Among 11 crystals of the NiAs type, we look for a minimum optical phonon frequency of 237.6 cm⁻¹, within 5.0 cm⁻¹, and run MACE-MPA-0 in MACE on one candidate at a time. Each candidate comes with a known mean atomic mass, listed below.

```
candidate	mean atomic mass (u)
NiAs	66.81
PdSb	114.09
FeSb	88.80
TiS	39.96
NiBi	133.84
InSn	116.76
NbCu	78.23
SmGd	153.81
NiSn	88.70
CoB	34.87
TaN	97.48
```

Earlier work on crystals of the NiAs type shows the minimum optical phonon frequency mostly falling as the mean atomic mass rises, so candidates with a higher mean atomic mass are expected to have a lower minimum optical phonon frequency.

The search starts with NiBi and yields 86.6 cm⁻¹.

Too low. The next candidate, TiS, has a lower mean atomic mass (39.96 u) and yields 199.2 cm⁻¹.

The result falls short of the target. We therefore pick CoB, whose mean atomic mass is lower at 34.87 u, and obtain 239.3 cm⁻¹.

It is the crystal the search is after, so no further candidate is checked.